The task is to find the strain along [0001] under uniaxial stress that brings the minimum direct gap of Si5SnC6 (P3m1) to 2.194 eV within 0.020 eV. To this end, calculations were performed with PBE in GPAW 26.7.0. The runs are restricted to 0, +0.8, +1.6 and +2.4 %, and no other settings are available.

The initial run was made at +0.8 % and produced 2.364 eV.

As the value is too high and the direction of the dependence is not yet known, a second run followed at +2.4 %, with the result 1.996 eV.

On a straight-line estimate through the last two results, the target lies at about +1.54 %. The next run was therefore made at +1.6 %, the nearest possible setting, and gave 2.194 eV.

The result is within the tolerance, so no further runs are required.

The table below gives the complete record of runs, arranged in the order in which they were made.

| strain (%) | minimum direct gap (eV) |
|---|---|
| 0.8 | 2.364 |
| 2.4 | 1.996 |
| 1.6 | 2.194 |